To find which of 11 crystals that contain tellurium reaches a minimum direct gap of 1.19 eV within 0.03 eV, the candidates are calculated one by one with r2SCAN+rVV10 in the unnamed plane-wave code.

From earlier calculations, the mean nearest-neighbour distance is available for every candidate. These values appear in the table that follows.

```
candidate,structure,mean nearest-neighbour distance (Å)
In4TeSe2S,P3m1,2.666
Ge2Sb4Te7Se,Cm,2.943
La2BeSb2Te,P-6m2,2.751
WMoTeSe3,Cm,2.560
Y2Bi2Te3S3,Pm,2.803
MoTe2,R3m,2.721
CdMoTeO6,P-42_1m,1.862
WMoTe4,C2/m,2.721
WTeSe,P6_3mc,2.601
Pb2TeSe,R3m,2.928
Sn4TeSeS2,Pm,2.680
```

The choice of the next candidate draws on earlier results for crystals that contain tellurium: there, a larger mean nearest-neighbour distance mostly accompanies a smaller minimum direct gap.

1. For Sn4TeSeS2, the first candidate, the minimum direct gap comes out as 0.95 eV.
2. Since the value is too low, a crystal with a smaller mean nearest-neighbour distance is chosen next. This is WMoTeSe3, with 2.560 Å, and it gives 1.21 eV.

This crystal is therefore the one that was sought.